I search 11 sheets that contain gallium for an ionisation energy of 7.9 eV, within 0.1 eV, calculating each candidate in turn with PBEsol in GPAW 26.7.0.

For each candidate, the band gap from earlier calculations is:

```
candidate     band gap (eV)
GaBi3Te6              0.340
Al3GaTe4              1.379
Ga2InSe3              1.770
Ga3Se2S               2.190
GaCl3                 3.893
AlGa3Te4              1.112
Ga3In3Te2Se4          1.470
Al7GaTe4Se4           1.415
ZnGa2S4               1.132
Ga3Tl3Se4S2           1.181
GaInCl6               3.982
```

In earlier results for sheets that contain gallium, the ionisation energy was mostly higher when the band gap was larger. This guides the search.

My first run is for ZnGa2S4, and the result is 5.2 eV.

Too low, so I move to a larger band gap and pick GaCl3 (3.893 eV). The result is 7.9 eV.

So the answer is GaCl3, with 7.9 eV, reached after two runs.